This entry records the search for a crystal, among 13 sheets that contain sulfur, with an effective hole mass of 1.0 mₑ, within 0.1 mₑ. The effective hole mass is calculated with PBE+D3(BJ) in the unnamed plane-wave code, one candidate at a time.

The table below shows the band gap of each candidate, as obtained in earlier calculations.

| candidate | form | band gap (eV) |
|---|---|---|
| CaBiS2F | single layer | 0.783 |
| ZrHf2TiS8 | single layer | 0.633 |
| ZrHf2Te2S4 | single layer | 0.422 |
| PtSnS4 | single layer | 1.225 |
| InS | 5 layers | 1.335 |
| Mo3TeSeS4 | 2 layers | 0.977 |
| Sn4Se5S3 | single layer | 0.810 |
| W4S3O5 | single layer | 1.456 |
| SnS2 | single layer | 1.571 |
| Ga2SeS | 4 layers | 1.324 |
| NbReMoS6 | single layer | 1.246 |
| SiSeS | 2 layers | 0.431 |
| Sn3Se2S4 | single layer | 1.267 |

Among sheets that contain sulfur, earlier results indicate that a larger band gap mostly goes with a larger effective hole mass. The choice of candidates follows this trend.

The search begins with CaBiS2F, for which the calculated effective hole mass is 0.1 mₑ.

With the value too low, Mo3TeSeS4 is chosen next for its larger band gap of 0.977 eV. The calculation returns 1.5 mₑ.

A linear estimate from the two most recent results places the target near a band gap of 0.908 eV. The closest remaining candidate is Sn4Se5S3 (0.810 eV), which yields 0.4 mₑ.

The search ends here without a match. Judging by the results obtained so far and by the rule that guided the search, the crystal sought should have a band gap between 0.810 eV and 0.977 eV, yet none of the candidates not yet computed falls within that interval. The closest value found was that of Mo3TeSeS4, at 1.5 mₑ.